**A screen of crystals of space group P422 by shear modulus**

The goal was to find, among 10 crystals of space group P422, a crystal with a shear modulus of 77.21 GPa, give or take 4.00 GPa. Candidates were calculated one by one with MACE-MPA-0 in MACE 0.3.16. Below are the candidates together with their formation energy, as found in earlier calculations.

```
candidate	formation energy (eV/atom)
Mn2In8CuAg	0.05
Mn2In8NiCu	0.01
HfNbGe2O8	-2.45
TiWTe8	-0.25
HfWSe8	-0.48
TaNbTe8	-0.35
Ta8B3C	-0.42
HfWTe8	-0.30
CoNiW8Si2	-0.10
HfWS8	-0.52
```

Previous calculations on crystals of space group P422 had shown a tendency for the shear modulus to be lower when the formation energy was higher. That tendency guided which candidate came next.

The calculation for Mn2In8NiCu, the first candidate, gave 24.99 GPa. Too low, and the search moved to a lower formation energy, choosing HfWS8 (−0.52 eV/atom), which gave 39.45 GPa. Since the value was below the target, HfNbGe2O8 was tried next, with a lower formation energy of −2.45 eV/atom. The result was 75.99 GPa. This crystal met the target, and the search ended there.